# Selecting from crystals of space group Cm by mean nearest-neighbour distance

Task: among 14 crystals of space group Cm, identify one whose mean nearest-neighbour distance is 2.447 Å to within 0.030 Å. The mean nearest-neighbour distance is obtained with r2SCAN calculations in VASP, one crystal at a time. For every candidate the mean atomic mass is known in advance:

| candidate | mean atomic mass (u) |
|---|---|
| CdPb3Te2Se2 | 143.39 |
| GeSn6C | 99.61 |
| HfW2MoSi5 | 86.95 |
| Ga2InP3 | 57.86 |
| Ga5As4P | 67.93 |
| Si2Ge3SnC6 | 38.74 |
| Al2Ga2InP5 | 46.31 |
| MgGe2SnSb4 | 96.91 |
| Si5Ge3SnC3 | 42.75 |
| Al2Ga3Sb4As | 82.51 |
| TaNb5N6 | 60.79 |
| TiNbMo2N4 | 48.59 |
| Zn3Cd2SeS4 | 62.82 |
| BaSrTi2O6 | 41.67 |

In earlier results for crystals of space group Cm, the mean atomic mass and mean nearest-neighbour distance mostly rise together, a higher mean atomic mass going with a larger mean nearest-neighbour distance. This shapes the choice.

We begin with MgGe2SnSb4, which gives 2.838 Å. The value is too high. Moving to a lower mean atomic mass, TaNb5N6 (60.79 u) gives 2.215 Å. A linear estimate from the last two results gives a mean atomic mass of roughly 74.24 u. The closest remaining candidate is Ga5As4P, at 67.93 u, which gives 2.417 Å. This is the crystal we were looking for, so the search ends here.